I searched for the biaxial strain in the (001) plane that gave SnO2 (rutile) a band gap of 1.785 eV within 0.008 eV, calculating each setting with r2SCAN in VASP 6.6.1. The set of settings open to calculation was -1.5, -1, -0.5 and 0 %, and nothing else.

My first run was at 0 %. It gave 1.733 eV.

The result from the first run, made at an end setting, was too low. Because no setting existed past that end, the search could only continue in one direction, and -0.5 % gave 1.786 eV.

That was within the tolerance of the target, so the search stopped there.